Which biaxial strain in the (110) plane gives Sr2TiNbO6 (P4/mmm) a volume per atom of 12.718 Å³, within 0.030 Å³? Calculations with PBEsol in GPAW 26.7.0 settle this. The workflow accepts only -1.6, -0.8, 0, +0.8 and +1.6 % as settings, so the answer has to come from this list.

At 0 %, the first calculation yields 12.406 Å³.

So far the result is too low. We know that stretching a crystal usually gives it more volume, so the next run uses +0.8 % and gives 12.554 Å³.

The linear estimate from the last two runs points to about +1.69 %, so we run the nearest setting, +1.6 %, and get 12.701 Å³.

This lies within the tolerance, so the search stops here after three runs.